## A numerical search through crystals of space group P-43m that contain nitrogen for a wanted volume per atom

I want to find, among 8 crystals of space group P-43m that contain nitrogen, one with a volume per atom of 11.704 Å³, within 0.500 Å³. I compute the candidates one after another with MACE-MPA-0 in MACE 0.3.16.

The candidates and their known mean atomic masses:

```
candidate	mean atomic mass (u)
Al4Sb3N	61
In4AsN3	72
Ga4AsN3	49
In3BN4	51
Cs4NCl	97
Al4AsN3	28
B4AsN3	20
In4P3N	71
```

Among crystals of space group P-43m that contain nitrogen, a higher mean atomic mass has mostly gone with a larger volume per atom in earlier results. I let this guide my choice.

Run 1: Cs4NCl, with a volume per atom of 60.206 Å³.

Too high. The next candidate has a lower mean atomic mass: B4AsN3 (20 u). The result is 7.905 Å³.

I estimate with a straight line through the last two results that the target lies at a mean atomic mass of about 26 u. The nearest remaining candidate, Al4AsN3 (28 u), gives 12.916 Å³.

Outcome: no crystal found. The window for the mean atomic mass set by the results and the search rule runs from 20 u to 28 u, and I have no untried candidate inside it. Closest result: Al4AsN3, 12.916 Å³.